## Locating a prescribed density within crystals that contain iron

Among 13 crystals that contain iron, the search looks for a density of 8.9 g/cm³, allowing 0.2 g/cm³. Each candidate is calculated separately with r2SCAN in VASP.

The candidates and their known mean atomic masses:

| candidate | structure | mean atomic mass (u) |
|---|---|---|
| FeNi2Sb | Heusler | 73.7 |
| AlFe3C | Pm-3m | 41.3 |
| AlFe3 | Cu3Au type | 48.6 |
| FeNi3 | P4/mmm | 58.0 |
| FeCo2Si | Heusler | 50.4 |
| Mg2FeH6 | Fm-3m | 12.3 |
| Mn2FePd4Pt | Pmm2 | 98.3 |
| ZrTiFe2Pb2Bi2O12 | C2 | 63.8 |
| FeNiB | Fmmm | 41.8 |
| KFeF3 | P4/mmm | 30.4 |
| Fe2CoSn | F-43m | 72.3 |
| La3Al2FeO9 | Cmmm | 44.7 |
| FeH2SO5 | C2/c | 18.9 |

Earlier results for crystals that contain iron show that those with a higher mean atomic mass mostly have a higher density. This guides the choice of candidates. The calculation for ZrTiFe2Pb2Bi2O12 comes first and yields 7.7 g/cm³. Below target, so the next candidate is FeNi2Sb, with a higher mean atomic mass of 73.7 u. It gives 9.2 g/cm³. A straight line through the last two results puts the target at a mean atomic mass of about 71.7 u. Of the remaining candidates, Fe2CoSn comes nearest (72.3 u) and gives 9.0 g/cm³. The target is met by Fe2CoSn, at 9.0 g/cm³, after three runs.